Sought: the biaxial strain in the (0001) plane at which K2TeO3 (P-3) has a minimum direct gap of 4.965 eV, within 0.004 eV. Calculations with HSE06@PBE in GPAW 26.7.0. Before these calculations, all structures were relaxed with PBEsol. Calculations can be run at -4.5, -3, -1.5 and 0 % and at no other settings.

The first run, at 0 %, gives 4.988 eV. The first run used the extreme setting, and its value was too high, so only settings on one side remain. Next is -1.5 %, giving 4.965 eV. That matches 4.965 eV within tolerance, and the search stops here, after two runs.